For NiW (P4/mmm) I look for the shear strain between [100] and [001] that brings the mean nearest-neighbour distance to 2.607 Å, give or take 0.002 Å, using rSCAN in VASP 6.6.1. Runs are possible at 0, +1.2, +2.4 and +3.6 % only, so I have to work with those points.

Starting point: 0 %, giving 2.639 Å. My first run was at one end of the range of settings, and its value came out too high. That leaves only settings on one side, so I ran +2.4 % next. It gives 2.617 Å.

A straight line through the last two runs reaches the target at about +3.5 %. The nearest available setting is +3.6 %, which gives 2.606 Å. +3.6 % meets the target: 2.606 Å, after three runs.